Using LDA in GPAW, the minimum direct gap was computed candidate by candidate to find, among 9 crystals that contain caesium, one at 2.15 eV within 0.10 eV. The crystal structures had been relaxed with PBEsol before these calculations.

The previously known mean atomic mass of the candidates is tabulated below.

| candidate | mean atomic mass (u) |
|---|---|
| Cs2SnF6 (P-3m1) | 55.39 |
| CsSbP2O8 (P-3) | 37.05 |
| CsHgBr3 (P6_3mc) | 114.64 |
| Cs2SnCl6 (Fm-3m) | 66.36 |
| Cs2CdSe2O6 (R-3m) | 57.47 |
| CsGaSe3 (P2_1/c) | 87.91 |
| Cs2Pb2I3Br3 (Pmm2) | 130.06 |
| Cs4HfGeCl12 (R-3m) | 67.12 |
| CsAlO2 (Fd-3m) | 47.97 |

The selection relied on a trend observed earlier for crystals that contain caesium: where the mean atomic mass was higher, the minimum direct gap was mostly smaller. The search started with Cs2Pb2I3Br3 and obtained 1.28 eV. Since the value fell short of the target, the next candidate was chosen with a lower mean atomic mass. The calculation for CsHgBr3 (114.64 u) yielded 1.54 eV. A linear estimate based on the last two results gave a mean atomic mass of about 78.46 u. The candidate CsGaSe3, with 87.91 u, was closest and resulted in 1.59 eV. This result was too low, so a crystal with a lower mean atomic mass was taken next: Cs4HfGeCl12, with 67.12 u, gave 2.40 eV. The search terminated after four runs without identifying the wanted crystal. Its mean atomic mass was constrained by the results and the guiding rule to lie between 67.12 u and 87.91 u, yet the untried candidates all lay outside this range. The result closest to it was 2.40 eV, obtained for Cs4HfGeCl12.